Looking for the biaxial strain in the (001) plane that gives YSc4N5 (C2/m) a volume per atom of 12.393 Å³ (within 0.040 Å³). Using PET-OMat-S in UPET. Settings are limited to -2, -1, 0, +1 and +2 %. Other values cannot be run.

Started at 0 %. Result: 12.190 Å³. So far the value is too low. We know that stretching a crystal usually gives it more volume. That points to +2 %, which gives 12.555 Å³. By a straight line through the last two points, the target lies at about +1.1 %. The run at +1 %, the closest setting available, gives 12.370 Å³. This meets the target of 12.393 Å³. Done after three runs.

All runs so far, in the order they were made:

\begin{tabular}{lr}
\hline
strain (\%) & volume per atom (Å³) \\
\hline
0 & 12.190 \\
2 & 12.555 \\
1 & 12.370 \\
\hline
\end{tabular}